We want to find, among 8 crystals of four elements, one with a minimum direct gap of 1.152 eV (within 0.060 eV). Each candidate is calculated in turn using SCAN in GPAW. Before these calculations, the structures had been relaxed with a different method, PBE.

The mean atomic mass is already known for every candidate, as listed below.

```
candidate           mean atomic mass (u)
HgPbSeS (R3m)                     129.71
AlGaIn2O6 (R3)                     42.23
KNbAg2S4 (I-42m)                   59.50
AlGa2As2P (Imm2)                   57.87
SrCaZr2O6 (P4/mmm)                 40.61
Zn3CdSe2S2 (P3m1)                  66.33
ZnCdTeSe (P3m1)                    96.09
GaInAsP (Pmm2)                     72.61
```

Earlier results for crystals of four elements suggest that a higher mean atomic mass usually goes with a smaller minimum direct gap, and we use that to guide the choice. The first candidate is ZnCdTeSe, with a minimum direct gap of 0.969 eV. Too low, so the next choice is GaInAsP, whose mean atomic mass is lower at 72.61 u. The result is 0.367 eV. The rule of thumb fails for GaInAsP, whose result is further off. The mean atomic mass is only part of the picture, so the search continues. Since the result is too low, I moved to a crystal with a lower mean atomic mass, namely AlGa2As2P (57.87 u), which gives 1.303 eV. A linear estimate based on the last two results points to a mean atomic mass of around 60.25 u. I took KNbAg2S4, whose mean atomic mass of 59.50 u is closest, and got 1.116 eV. That is within tolerance, so this crystal is the answer to the search.